We sought, among 11 crystals that contain scandium, a crystal with a minimum direct gap of 1.552 eV, within 0.100 eV. The minimum direct gap was calculated for one candidate at a time with PBE in VASP. Earlier calculations provide the mean nearest-neighbour distance for every candidate. These values are collected in the following table.

| candidate | structure | mean nearest-neighbour distance (Å) |
|---|---|---|
| ScTaSi2O8 | I-4 | 1.74 |
| LiScS2 | P3m1 | 2.42 |
| CaYScO4 | I4mm | 2.07 |
| ScCoTe | half-Heusler | 2.62 |
| ScAl2N3 | Cm | 1.93 |
| La2ScInO6 | R3 | 2.18 |
| LuScBi2O6 | P3m1 | 2.27 |
| LaSc2AlO6 | R3 | 2.03 |
| ScCuSeO | Pmm2 | 2.15 |
| Sr2ScTaO6 | Amm2 | 2.13 |
| Sc2Al2InN5 | C2/m | 2.13 |

Earlier results for crystals that contain scandium show that those with a larger mean nearest-neighbour distance mostly have a smaller minimum direct gap, and this trend was used to guide the choice of candidates.

We began with ScTaSi2O8, obtaining a minimum direct gap of 3.578 eV.

Being above the target, this result points to a larger mean nearest-neighbour distance. Sr2ScTaO6, with 2.13 Å, was therefore calculated next and gives 1.772 eV.

The last two results, connected by a straight line, point to a mean nearest-neighbour distance of around 2.18 Å. Of those remaining, La2ScInO6 lies nearest at 2.18 Å and yields 4.102 eV.

The result for La2ScInO6 moved away from the target, contrary to the rule of thumb, so the mean nearest-neighbour distance is evidently not the only factor. Since the result is too high, a candidate with a larger mean nearest-neighbour distance was selected, namely ScCoTe (2.62 Å), which gives 1.198 eV.

This is too low, so a crystal with a smaller mean nearest-neighbour distance was chosen next: LiScS2, with a mean nearest-neighbour distance of 2.42 Å. It gives 1.558 eV.

This crystal meets the requirement, and no further candidates were examined.